The target is a surface energy of 0.94 J/m² within 0.05 J/m². Candidates are 11 films with (0001) faces, calculated successively with MACE-MPA-0+D3(BJ) in MACE. Each candidate's mean nearest-neighbour distance, taken from earlier calculations, is listed in the table.

\begin{tabular}{lrrr}
\hline
candidate & crystal structure & film & mean nearest-neighbour distance (Å) \\
\hline
YbMg2Sb2(0001) & P-3m1 & 14.8 Å & 2.86 \\
Mg2Pt3O8(0001) & R-3m & 4.8 Å & 1.95 \\
GeS2(0001) & P3\_221 & 9.2 Å & 2.17 \\
Lu2O3(0001) & P-3m1 & 11.4 Å & 2.21 \\
Al2O3(0001) & R-3c & 6.6 Å & 1.78 \\
La2O3(0001) & P-3m1 & 6.0 Å & 2.42 \\
LiNbO3(0001) & R-3 & 4.7 Å & 1.92 \\
Y2O3(0001) & R-3c & 10.1 Å & 2.18 \\
Gd2O3(0001) & P-3m1 & 17.5 Å & 2.31 \\
Ge3N4(0001) & P6\_3/m & 6.2 Å & 1.79 \\
AlGaO3(0001) & R-3 & 13.4 Å & 1.87 \\
\hline
\end{tabular}

Guided by earlier results, in which films with (0001) faces with a larger mean nearest-neighbour distance mostly show a lower surface energy, the search proceeds accordingly.

Al2O3(0001) is tried first, with a surface energy of 1.93 J/m².

The result exceeds the target. Next is La2O3(0001), with a larger mean nearest-neighbour distance of 2.42 Å, which yields 0.94 J/m².

The search stops here: this is the crystal sought.